# Target maximum zone-centre phonon frequency without LO shift among crystals of two elements

We want to find, among 15 crystals of two elements, one with a maximum zone-centre phonon frequency without LO shift of 198.17 cm⁻¹, give or take 20.00 cm⁻¹. Candidates are calculated one after another with optB88-vdW in SIESTA 5.4.2. The table below gives the mean atomic mass of each candidate, which is already known.

| candidate | structure | mean atomic mass (u) |
|---|---|---|
| LaCu2 | P6/mmm | 89 |
| OsSb2 | Pnnm | 145 |
| BAs | zinc blende | 43 |
| Ba2N | R-3m | 96 |
| RuO2 | rutile | 44 |
| SiTe2 | CdI2 type | 94 |
| Bi3As | Cm | 175 |
| AgPd | WC type | 107 |
| Al3Mo | I4/mmm | 44 |
| WSe2 | P6_3/mmc | 114 |
| VSi2 | I4/mmm | 36 |
| Al3Rh | Cu3Au type | 46 |
| Na2Zn | I4/mcm | 37 |
| InAg3 | Cu3Au type | 110 |
| MgI2 | CdI2 type | 93 |

Earlier results for crystals of two elements show that those with a higher mean atomic mass mostly have a lower maximum zone-centre phonon frequency without LO shift, which guides the choice.

A first calculation, for MgI2, yields a maximum zone-centre phonon frequency without LO shift of 265.57 cm⁻¹. Since the value is too high, a crystal with a higher mean atomic mass comes next. That is InAg3, at 110 u, and it yields 151.53 cm⁻¹. The last two results, taken on a straight line, reach the target at a mean atomic mass of approximately 103 u. The candidate closest to this value is AgPd (107 u), for which the result is 194.36 cm⁻¹. This is the crystal we were looking for, so the search ends here.